We search among 13 crystals that contain arsenic for one with a minimum direct gap of 1.578 eV within 0.060 eV, computing one candidate after the other with r2SCAN in GPAW. A relaxation with PBE provides the crystal structures used here. The candidates and their known mean atomic masses:

```
candidate             mean atomic mass (u)
Li4ZnCd3As4 (P-43m)                   60.8
GaInAsP (Pmm2)                        72.6
ScAsO4 (I-4)                          30.6
Ga2InAsP2 (I-4m2)                     65.2
AlGaSbAs (P3m1)                       73.3
Li2TaAsO6 (P4/m)                      36.6
Na4Ag2SbAs (Amm2)                     63.0
GaIn3As2P2 (Cm)                       78.2
K2SnAs2S6 (P-3)                       49.0
AlGa2As2P (Imm2)                      57.9
Ga3AsP2 (P3m1)                        57.7
AlGa2In3As3P3 (P31m)                  69.0
AlIn2As3 (P3m1)                       80.2
```

Earlier results for crystals that contain arsenic show that those with a higher mean atomic mass mostly have a smaller minimum direct gap. We use this to guide the choice.

The search begins with GaInAsP and obtains 0.510 eV. The result falls short of the target. Next comes Li4ZnCd3As4, whose mean atomic mass is lower at 60.8 u, and it yields 0.467 eV. The rule of thumb fails for Li4ZnCd3As4: its result moves away from the target. The mean atomic mass is not all that counts, and the search continues. We need a lower mean atomic mass and take K2SnAs2S6, with 49.0 u. It returns 1.598 eV. With this the target 1.578 eV is reached, and this crystal is our answer. The search uses three runs.